## A target maximum zone-centre phonon frequency without LO shift among crystals of space group Ima2

Which of 12 crystals of space group Ima2 has a maximum zone-centre phonon frequency without LO shift of 211 cm⁻¹, within 10 cm⁻¹? We calculate the maximum zone-centre phonon frequency without LO shift for one candidate at a time with MACE-MPA-0 in MACE 0.3.16.

From earlier calculations, the mean nearest-neighbour distance of each candidate is already known, and the table below lists these values.

```
candidate  mean nearest-neighbour distance (Å)
ZrTaSi                                  2.6888
Ge2TeS3                                 2.4802
TiTaSi                                  2.5978
CoPtB                                   2.1597
TaNbSi                                  2.6140
FeNiB                                   2.1308
MgZn2HgO4                               2.0108
Ta2NbN3                                 2.0643
HfTaSi                                  2.6695
SnSiO4                                  1.7337
Hf2TeS3                                 2.6019
MgSnSb2                                 2.9924
```

Previous results for crystals of space group Ima2 point to a simple trend, in which those with a larger mean nearest-neighbour distance mostly have a lower maximum zone-centre phonon frequency without LO shift. The choice of candidates follows this trend.

1. Our first choice is ZrTaSi. Its maximum zone-centre phonon frequency without LO shift is 290 cm⁻¹.
2. To bring the result down, we choose MgSnSb2, whose mean nearest-neighbour distance is larger at 2.9924 Å. The calculation gives 217 cm⁻¹.

This crystal meets the target of 211 cm⁻¹ within the tolerance, which ends the search after two runs.